# Searching among crystals of space group Pmmm that contain chlorine for a chosen minimum direct gap

This section searches 8 crystals of space group Pmmm that contain chlorine for one with a minimum direct gap of 4.58 eV, to within 0.10 eV. Candidates are calculated one at a time with LDA in VASP.

The following table collects the formation energy of every candidate, taken from earlier calculations.

| candidate | formation energy (eV/atom) |
|---|---|
| Cs4BrCl3 | -2.137 |
| Na4BrCl3 | -1.789 |
| KPbIBrCl | -1.340 |
| K4BrCl3 | -2.056 |
| Tl4BrCl3 | -1.015 |
| Rb4BrCl3 | -2.077 |
| RbPbIBrCl | -1.395 |
| CsPbIBrCl | -1.469 |

The choice was guided by a trend seen in earlier results for crystals of space group Pmmm that contain chlorine, namely that a higher formation energy mostly comes with a smaller minimum direct gap. As a starting point, Rb4BrCl3 is calculated, giving a minimum direct gap of 4.46 eV. With the result too low, Cs4BrCl3 is chosen next for its lower formation energy of -2.137 eV/atom. It gives 4.57 eV. This meets the target: Cs4BrCl3 has a value of 4.57 eV, close enough to 4.58 eV, found after two runs.